The band gap of crystals of space group R-3: locating a target value

This example searches among 9 crystals of space group R-3. The goal is a band gap of 1.841 eV, within 0.090 eV. Each run calculates one candidate with mBJ in VASP. The atomic positions and cells had already been relaxed with PBE.

The table lists the known mean atomic mass of each candidate.

```
candidate,mean atomic mass (u)
ZnGeO3,37.20
Na2Sr6BiSbO12,49.75
ZnSiO3,28.29
NaSbO3,38.55
MgZrB2O6,23.31
TaAg2SbO6,61.44
ZnSnO3,46.42
SrSnB2O6,32.39
MgTiO3,24.03
```

Among crystals of space group R-3, a higher mean atomic mass mostly goes with a smaller band gap. This is known from earlier results, and it guides our choice. We start with ZnGeO3. The result is 4.124 eV. The value is above the target. The next candidate should have a higher mean atomic mass. We take TaAg2SbO6, whose mean atomic mass is 61.44 u. The result is 1.889 eV. This is the crystal sought. We found it after two runs.